Search over share of Zn replaced by Cd for a target lattice parameter a in ZnO (wurtzite)

Below, the share of Zn replaced by Cd is varied for ZnO (wurtzite) until its lattice parameter a lies within 0.020 Å of 3.614 Å. The calculations were done in the unnamed plane-wave code with r2SCAN. Keep in mind that runs exist for 0, 33.3, 66.7, 83.3 and 100 % only.

A first calculation at 66.7 % yields 3.513 Å. This value is too low. With only one run we cannot tell in which direction to move, so we try 100 % next and get 3.652 Å.

From a linear estimate based on the last two runs, the target should lie at about 91 %. Running at 83.3 %, the closest available setting, gives 3.566 Å. For the settings available, 3.614 Å cannot be hit. It lies between the results of the neighbouring settings 83.3 % and 100 %, and neither is within the tolerance. The nearest result is 3.652 Å, from 100 %. Drawing a straight line between the two gives about 93 % for the target.